**Finding a crystal with a wanted Young's modulus among crystals that contain gadolinium**

Goal of this workflow: among 13 crystals that contain gadolinium, find one whose Young's modulus is within 7.0 GPa of 157.7 GPa. The candidates are calculated one at a time in SevenNet at the SevenNet-0 level. The table below lists the formation energy of each candidate, taken from earlier calculations.

```
candidate,structure,formation energy (eV/atom)
GdSiO,R-3m,-2.131
GdGaO3,R3c,-2.670
LaGdP2O8,I-4m2,-3.046
Gd2AuSb4,P-4m2,-0.742
GdY3Ga4O12,Pm,-2.726
GdScTe2,R-3m,-1.317
Ce2GdO3,P-3m1,-2.908
GdCd2,cubic Laves,-0.284
GdYN2,P4/mmm,-1.664
GdY3Al4O12,Pm,-3.339
LaGdY10,Cm,0.004
GdPtBi,P4_2/mmc,-0.834
GdMn2AlAs,I4mm,-0.505
```

In earlier results for crystals that contain gadolinium, the Young's modulus was mostly lower where the formation energy was higher. We use that to pick the next candidate. The first candidate is GdY3Al4O12, and its Young's modulus comes out at 248.5 GPa. Above target. Going to a higher formation energy, we calculate GdSiO (-2.131 eV/atom) and get 76.9 GPa. A linear estimate from the last two results points to a formation energy of roughly -2.700 eV/atom. We take GdY3Ga4O12, at -2.726 eV/atom the nearest one left, and obtain 187.4 GPa. Drawing a straight line through the two latest results, we expect the target near a formation energy of -2.566 eV/atom. The closest remaining candidate is GdGaO3 (-2.670 eV/atom), which gives 162.6 GPa. That matches 157.7 GPa within the tolerance, so this crystal is the one, found after four runs.